**Screening crystals of the Cu3Au type for a particular elastic constant C11**

One at a time, 16 crystals of the Cu3Au type are examined with r2SCAN in VASP to find a crystal whose elastic constant C11 comes to 165 GPa, within 10 GPa.

The table below lists the candidates together with their mean nearest-neighbour distance, as obtained in earlier calculations.

\begin{tabular}{lr}
\hline
candidate & mean nearest-neighbour distance (Å) \\
\hline
ZrPt3 & 2.846 \\
ScPd3 & 2.815 \\
HfIr3 & 2.788 \\
MnNi3 & 2.511 \\
Mg3P & 2.975 \\
Cd3Mo & 2.981 \\
CaCd3 & 3.263 \\
CaIn3 & 3.316 \\
GaRu3 & 2.691 \\
VAu3 & 2.894 \\
Ni3Pt & 2.563 \\
AuRh3 & 2.748 \\
Ni3Sb & 2.612 \\
La3Al & 3.527 \\
NbCd3 & 3.026 \\
La3In & 3.590 \\
\hline
\end{tabular}

For crystals of the Cu3Au type, earlier work suggests a general tendency: where the mean nearest-neighbour distance is larger, the elastic constant C11 is mostly lower. The search makes use of this.

For MnNi3, the first crystal examined, the result is 262 GPa.

With the value above the target, AuRh3 is chosen for its larger mean nearest-neighbour distance of 2.748 Å. Its result is 320 GPa.

Despite its mean nearest-neighbour distance, AuRh3 leaves the value further from the target than before. The guide is imperfect, and the search goes on from here. Since the value is too high, the next candidate should have a larger mean nearest-neighbour distance. CaCd3, with 3.263 Å, gives 53 GPa.

A linear estimate from the last two results gives a mean nearest-neighbour distance of about 3.047 Å. NbCd3 is nearest among those left. Its mean nearest-neighbour distance is 3.026 Å, and it gives 155 GPa.

This crystal is therefore the one sought, and the search ends here.